### A target band gap among crystals of space group Cmc2_1

A band gap of 3.9 eV, within 0.1 eV, is the target for a search among 9 crystals of space group Cmc2_1. Each candidate is calculated in turn with HSEsol in VASP. Before these calculations, the structures were relaxed with PBE.

Values of mean atomic mass, already known, are tabulated for the candidates below.

| candidate | mean atomic mass (u) |
|---|---|
| La2Ti2O7 | 44 |
| Ge2As2O | 62 |
| Ti2N2O | 28 |
| Sc2ZrGeO7 | 33 |
| Zn3Te2Se | 88 |
| Sc2TiGeO7 | 29 |
| Ge2N2O | 38 |
| Zn2CdS3 | 57 |
| Sc2HfGeO7 | 41 |

A trend is known from earlier results for crystals of space group Cmc2_1: a higher mean atomic mass mostly goes with a smaller band gap. It is applied here to guide the choice.

The search starts with Ge2As2O, which gives 1.3 eV. With the result too low, Sc2TiGeO7 is calculated next, as its mean atomic mass of 29 u is lower. The value obtained is 4.7 eV. A straight-line estimate through the last two results gives a mean atomic mass of about 37 u. The nearest remaining candidate, Ge2N2O at 38 u, yields 3.9 eV. This is the crystal that was looked for. The search is concluded after three runs.